**Search over share of Gd replaced by Y for a target density in Gd2CuO4 (I4/mmm)**

Calculations with MACE-MPA-0 in MACE are used to find the share of Gd replaced by Y at which the density of Gd2CuO4 (I4/mmm) equals 6.3 g/cm³ to within 0.1 g/cm³. Runs can only be made at the following settings: 0, 25, 50, 75 and 100 %.

Starting at 0 %, the result is 8.1 g/cm³. Setting 50 % was chosen next. The first run, at the end of the available range, had given a value above the target, which leaves only settings on one side. The run with 50 % gives 6.9 g/cm³. The last two runs, joined by a straight line, point to roughly 75 %. Run at 75 %: 6.3 g/cm³. This is within tolerance of the target, and the search ends.